The task is to find, among 11 crystals that contain gallium, a crystal whose formation energy is -0.8446 eV/atom within 0.0400 eV/atom. We use PET-OMAD-S in UPET and calculate one candidate after the other. We start from the volume per atom of each candidate, which earlier calculations provide. The values are collected below.

```
candidate       structure  volume per atom (Å³)
Sc2GaN3            I4/mmm                  10.7
Ga8AsP7                Cm                  20.5
Ga4SiSn3            I-42m                  21.2
V2Ga               I4/mmm                  13.5
Al2Ga4As3P3          P3m1                  21.5
Al2GaInN4             I-4                  11.8
Ga3B2Sb5              R3m                  23.9
Al3Ga3Sb2As2P2         Pm                  23.8
AlGaAsN                P1                  16.3
NaGaSi             P4/nmm                  20.7
Ga2In5P7              R3m                  23.9
```

Among crystals that contain gallium, earlier results show the formation energy mostly rising with the volume per atom: a larger volume per atom usually means a higher formation energy. This guides the search. Starting with AlGaAsN, we get a formation energy of -0.3270 eV/atom. That is too high, so the next candidate should have a smaller volume per atom: Sc2GaN3, with 10.7 Å³. It gives -1.4085 eV/atom. Fitting a straight line through the last two results, the target lies near a volume per atom of 13.6 Å³. So we try V2Ga, with a volume per atom of 13.5 Å³, and obtain -0.1970 eV/atom. A straight line through the last two results puts the target at a volume per atom of about 12.0 Å³. Of the remaining candidates, Al2GaInN4 (11.8 Å³) comes nearest, and it gives -0.8689 eV/atom. That meets the target of -0.8446 eV/atom within the tolerance, so this is the crystal we wanted.